# Finding a wanted transverse speed of sound among crystals that contain ruthenium

I used SevenNet-l3i5 in SevenNet 0.13.0 to find which of 11 crystals that contain ruthenium reaches a transverse speed of sound of 2.05 km/s. The tolerance was 0.03 km/s, and each run covered one candidate. From earlier calculations we have the volume per atom for each candidate:

| candidate | volume per atom (Å³) |
|---|---|
| Sc2CoRuO6 (C2/m) | 11.6 |
| Al2Cu3Ru3 (R-3m) | 13.6 |
| Cd2Ru2O7 (Fd-3m) | 12.3 |
| AlCoRu (half-Heusler) | 15.5 |
| Ti2RuBiO6 (R3) | 11.7 |
| Ti2MnRu (P4/mmm) | 14.2 |
| AlRuBi2O6 (R-3) | 11.9 |
| NiRu11 (Pmm2) | 13.8 |
| CuAgIrRu (P4mm) | 14.8 |
| CoNiRu2Si8 (R3m) | 13.9 |
| Pt2Ru2SiGe (R3m) | 16.0 |

Earlier results tell us something about crystals that contain ruthenium. When the volume per atom is larger, the transverse speed of sound is mostly lower. I relied on that.

Cd2Ru2O7 came first. Its transverse speed of sound is 3.11 km/s.

The value is too high. Next came Pt2Ru2SiGe, with a larger volume per atom of 16.0 Å³. That gives 2.06 km/s.

That matches the target of 2.05 km/s. The search ends with this crystal, after two runs.